Candidates are taken from 10 crystals of space group R3m and calculated one by one with UPET 0.3.1 at the PET-OMat-S level, until one has a minimum optical phonon frequency within 5.0 cm⁻¹ of 62.1 cm⁻¹.

The bulk modulus of each candidate is known from earlier calculations:

| candidate | bulk modulus (GPa) |
|---|---|
| LuFeCoO4 | 150.5 |
| Zn3Hg5Se7S | 46.6 |
| TiWCN | 292.0 |
| V2NiPtSi2 | 157.9 |
| HfVCN | 247.1 |
| Mg2Hg2TeSe3 | 39.5 |
| AlGa2In2As5 | 54.8 |
| HfTiNb2C4 | 258.6 |
| CoRu3Mo3 | 246.2 |
| Mn2CoAgSb2 | 87.6 |

Among crystals of space group R3m, a higher bulk modulus has mostly gone with a higher minimum optical phonon frequency in earlier results, and the search uses this. For V2NiPtSi2, the first candidate, the calculation gives 98.9 cm⁻¹. Too high. Next candidate with a lower bulk modulus: Mn2CoAgSb2 (87.6 GPa), result 70.5 cm⁻¹. Linear estimate from the last two results: bulk modulus ≈ 66.8 GPa. Nearest remaining candidate: AlGa2In2As5 (54.8 GPa), result 33.3 cm⁻¹. Status: no match. Expected bulk modulus range, from the results so far and the search rule: 54.8 GPa to 87.6 GPa. Untried candidates in that range: none. Closest result: Mn2CoAgSb2, with 70.5 cm⁻¹.